## Adjustment of strain along [001] under uniaxial stress to reach a prescribed minimum direct gap for ZrHfO4 (P-4m2)

For ZrHfO4 (P-4m2), the strain along [001] under uniaxial stress giving a minimum direct gap of 4.02 eV within 0.02 eV is located with PW91 calculations in FLEUR MaX-R8.1. All structures had been relaxed with PBEsol before the values were calculated. Results can be obtained at -3, -2, -1 and 0 % and at no intermediate or additional settings.

At -2 %, a value of 4.15 eV is obtained. Since the result is too high and one run does not show the direction, 0 % is tried next. The result is 4.39 eV. From a straight line through the last two results, the target is expected at about -3.1 %. The run at -3 %, the nearest possible, gives 4.01 eV. With this, 4.02 eV is matched within the tolerance after three runs, and the search is closed.